The search covers 9 point defects in crystals that contain antimony. The target is a maximum gap near the Fermi level of 0.27 eV with a tolerance of 0.04 eV, and each candidate is calculated singly with PBE+D3(BJ) in GPAW 26.7.0.

The starting point is the change in volume per atom of each candidate, taken from earlier calculations. The table lists them.

```
candidate    crystal structure                      defect  change in volume (%)
YBi2SbS6                    Cm                    16.7% Br                 5.755
Sb4Se3SI4                   Pm  Cl-doped, cell of 24 atoms                 0.164
Bi2Sb2Te5S                  Cm  Mg-doped, cell of 30 atoms                −1.319
SbSBr                     Pnma  Se-doped, cell of 24 atoms                 1.097
PbBi2Sb2Te7               P3m1  Mg-doped, cell of 36 atoms                −0.974
Sb2SeSI2                Pmc2_1  Bi-doped, cell of 24 atoms                 1.694
BaCdSbF                 P4/nmm                      25% Te                 0.962
Bi2Sb2Se3S3                R3m  As-doped, cell of 30 atoms                −1.220
Al3Sb2As                  P3m1                      25% Si                −4.190
```

The choice among candidates rests on a trend seen earlier for point defects in crystals that contain antimony. There, a larger maximum gap near the Fermi level mostly accompanies a larger change in volume per atom. First, As-doped Bi2Sb2Se3S3 is examined. Its maximum gap near the Fermi level is 0.43 eV. The value exceeds the target, so the search moves to a smaller change in volume per atom. The next candidate, Mg-doped Bi2Sb2Te5S, has −1.319 %. It yields 0.50 eV. The rule of thumb fails for Mg-doped Bi2Sb2Te5S, whose result lies further from the target. Other factors besides the change in volume per atom must play a role. The search proceeds. Since the result is too high, a candidate with a smaller change in volume per atom is chosen. Al3Sb2As with 25% Si has a change in volume per atom of −4.190 % and gives 0.24 eV. This is the crystal that was looked for. No further candidate needs to be examined.